Which of 13 crystals that contain selenium has a formation energy of −0.4618 eV/atom within 0.0400 eV/atom? To answer this, the formation energy was calculated candidate by candidate using PBE+D3(BJ) in VASP 6.6.1. The candidates and their volumes per atom, as obtained in earlier calculations, are as follows.

```
candidate    structure  volume per atom (Å³)
AsPTe2Se           R3m                 24.31
Hf5Se2S8         P-3m1                 22.06
K4PbSeC            R3m                 36.75
VMo3Se2S6           Pm                 17.60
TaSnSe2S2           Pm                 23.13
NbW3SeS7            Cm                 17.94
GaCuSb2Se5        P3m1                 22.38
Ga2In2TeSe3         Cm                 28.19
ZrW3Se2S6         Imm2                 18.89
Mo2SeS3          P-6m2                 17.85
Ta4SnSe10          R3m                 21.91
V2Re2SeS7           Pm                 16.69
GaIn3Se4            Cm                 28.09
```

Among crystals that contain selenium, a larger volume per atom has mostly gone with a higher formation energy in earlier results, and the selection was made accordingly. For K4PbSeC, the first candidate, the calculated formation energy is 0.0224 eV/atom. Since the value exceeds the target, GaIn3Se4 was taken next because of its smaller volume per atom of 28.09 Å³. The result is −0.4830 eV/atom. With this result within the tolerance, the search is complete. It required two runs.